**Search over thickness of a film with (11-20) faces for a set ionisation energy of CdS (NiAs type)**

The question is which thickness of a film with (11-20) faces brings the ionisation energy of CdS (NiAs type) to 6.52 eV, within 0.02 eV. Calculations with r2SCAN+D3(BJ) in VASP 6.6.1 answer it. Structure relaxation used a different method: PBE. The available settings are 3.8, 7.6, 11.5 and 15.3 Å. No others can be run.

First setting: 11.5 Å. Result: 6.44 eV. Too low. A probe at 15.3 Å is needed to find the direction. It yields 6.27 eV. The step increased the distance to the target. The search reverses to 7.6 Å, which gives 6.51 eV. The result lies within the tolerance. No further runs are needed.

The runs are collected below. They are listed in the order they were carried out.

```
thickness (Å)  ionisation energy (eV)
11.5                             6.44
15.3                             6.27
7.6                              6.51
```